At which pressure does the minimum direct gap of BaClF (half-Heusler) reach 6.565 eV, within 0.020 eV? Calculations with PBE in FLEUR MaX-R8.1 are used to find out. For the record, LDA was used to relax the crystal structures before these values were calculated. Runs can be done only at 0, 2, 4 and 8 GPa, and at no other settings.

The first run, at 0 GPa, gives 6.233 eV. Run one used an extreme setting, and its value was too low. That leaves settings on one side only, and 2 GPa comes next, giving 6.408 eV. By a linear estimate from the last two points, the target sits at about 3.8 GPa. The run at 4 GPa, the closest available, gives 6.558 eV. This result is within tolerance, and the search is done.